The question here is at which biaxial strain in the (010) plane the density of Ga2O3 (C2/m) reaches 5.712 g/cm³, to within 0.008 g/cm³. We answer it with MACE-MPA-0 calculations in MACE. The available settings are -0.5, 0, +0.5 and +1 %. Any answer therefore has to be one of these values.

To start, we try +1 %, which gives 5.614 g/cm³.

The result so far is too low. Since stretching a crystal usually lowers its density, the next setting should lie on the side that corrects this, so we ran +0.5 %, which gave 5.655 g/cm³.

A linear estimate from the last two runs puts the target at roughly -0.20 %. The nearest setting available is 0 %, and the run there yields 5.695 g/cm³.

We are closer but not there yet. Continuing in the same direction to -0.5 %, we find 5.736 g/cm³.

No available setting gives a result within the tolerance. The neighbouring settings -0.5 % and 0 % bracket the target of 5.712 g/cm³, yet both miss it. Of the two, 0 % comes closest, at 5.695 g/cm³. Interpolating linearly between them, we would expect the target near -0.21 %.